## Biaxial strain in the (010) plane required for a specified electronic permittivity in LiGaMo2O8 (P-1)

The task is to determine the biaxial strain in the (010) plane that brings the electronic permittivity of LiGaMo2O8 (P-1) to 3.90 within 0.01. All runs use PBEsol in the unnamed plane-wave code. Only the settings -3.6, -2.4, -1.2 and 0 % can be run.

Run 1 at 0 %: 3.84. The extreme setting used first gave a value below the target, so the search continues on one side only, with -1.2 %. The result is 3.90. This is within tolerance of the target, and the search ends.